The aim is to find the strain along [1-100] under uniaxial stress at which HfSiC2 (P3m1) has a lattice thermal conductivity at 300 K of 41.5 W/(m K), to within 0.1 W/(m K). The runs use PBEsol in GPAW. Only a fixed set of settings can be run here: 0, +1, +2 and +3 %.

At 0 %, the result is 41.8 W/(m K). Too high on the first run, at the edge of the range. Only one direction is left to search. With +1 %, the result is 41.5 W/(m K). That matches 41.5 W/(m K) within the tolerance, so no more runs are needed.